Among 11 crystals of space group Im-3m that contain chlorine, the aim is to find a crystal with a density of 1.50 g/cm³, within 0.30 g/cm³. The calculations use PBE in VASP and treat one candidate at a time.

The table below gives the known mean atomic mass of each candidate.

```
candidate  mean atomic mass (u)
K4BeCl3                      34
Hf4Cl                       150
Al4Cl                        29
Hf4Cl3                      117
Na3TlCl4                     52
Zr7Cl                        84
Li5Cl3                       18
Ga4ICl3                      64
Si4Cl                        30
Ag4Cl                        93
ZnCl4                        41
```

The search is guided by earlier results for crystals of space group Im-3m that contain chlorine, in which those with a higher mean atomic mass mostly also have a higher density.

Starting with Hf4Cl, the calculation gives 11.18 g/cm³.

This is above the target, and Al4Cl is chosen next for its lower mean atomic mass of 29 u. It yields 1.97 g/cm³.

According to a straight line through the last two results, a mean atomic mass of about 23 u should meet the target. The closest of the remaining crystals is Li5Cl3, with 18 u, which gives 1.54 g/cm³.

The crystal therefore meets the condition, and no further candidates need to be checked.